# Searching crystals that contain zirconium for a target effective hole mass

For 8 crystals that contain zirconium, the question is which one has an effective hole mass of 0.617 mₑ, give or take 0.060 mₑ. The effective hole mass of each candidate is calculated in turn with PBEsol in VASP.

For each candidate, the band gap is already known from earlier calculations:

```
candidate              band gap (eV)
ZrTiS4 (I-4)                   1.506
ZrAl2PbO6 (I-42m)              1.932
Zr5HfN8 (R-3m)                 0.532
BaZrAl2O6 (Imm2)               3.257
ZrTiO4 (I4_1md)                2.338
ZrSiSe4 (I4_1/amd)             0.687
ZrPdSn (half-Heusler)          0.498
ZrHfTiSiO8 (I-4)               3.147
```

Guided by earlier results for crystals that contain zirconium, the search assumes that a larger band gap mostly means a larger effective hole mass. For ZrHfTiSiO8, the first candidate, the result is 2.306 mₑ. The result exceeds the target. Moving to a smaller band gap, the next candidate is Zr5HfN8 (0.532 eV), which gives 0.619 mₑ. This is the crystal that was looked for, so the search ends here.